Ni (fcc): adjusting pressure to reach a wanted Fermi velocity

At what pressure does the Fermi velocity of Ni (fcc) come to 3.487 ×10⁵ m/s, within 0.005 ×10⁵ m/s? Calculations with r2SCAN in VASP will settle this. It is worth stating the constraint explicitly: the only settings available for runs are 0, 3, 6 and 12 GPa.

We begin at 0 GPa and obtain 3.455 ×10⁵ m/s.

The first run used a setting at one end of the available range, and its value came out too low. Only settings on one side remain, so the next run uses 3 GPa. It gives 3.484 ×10⁵ m/s. This result is within the tolerance, so the search is finished.